We look for the pressure that brings the mean nearest-neighbour distance of W2MoO9 (P4/mmm) to 1.914 Å, allowing a deviation of 0.001 Å. The runs are PET-OMat-S calculations carried out in UPET 0.3.1. Here the available settings are 0, 2, 4 and 8 GPa, and results exist for no others.

Starting at 0 GPa, the result is 1.920 Å. The result up to now is too high. It is known that pressure usually brings the atoms closer together, so the setting should be changed in that sense, and we therefore try 2 GPa, obtaining 1.914 Å. This meets the target of 1.914 Å within the tolerance, which ends the search.